## Finding a crystal with a set density of states at the Fermi level among crystals of the NiAs type

We searched 10 crystals of the NiAs type for one with a density of states at the Fermi level of 0.722 states/eV per atom (within 0.010 states/eV per atom). Candidates were calculated one after another with PBEsol in VASP.

Each candidate's mean atomic mass was available before the search:

```
candidate  mean atomic mass (u)
GeSn                         96
MoP                          63
LuSe                        127
InSb                        118
HfN                          96
AlP                          29
GaAs                         72
SiGe                         50
LuS                         104
TaN                          97
```

We used a trend from earlier results for crystals of the NiAs type: those with a higher mean atomic mass mostly have a higher density of states at the Fermi level.

The search began with LuS. Its density of states at the Fermi level was 0.631 states/eV per atom.

Too low. The next candidate, InSb, had a higher mean atomic mass of 118 u and came out at 0.490 states/eV per atom.

This went the wrong way for InSb, contrary to the rule of thumb. Clearly the mean atomic mass did not account for everything, and the search continued. Since the result was too low, we chose LuSe, with a higher mean atomic mass (127 u). Its result was 0.726 states/eV per atom.

This was the crystal we were looking for, so the search ended after three runs.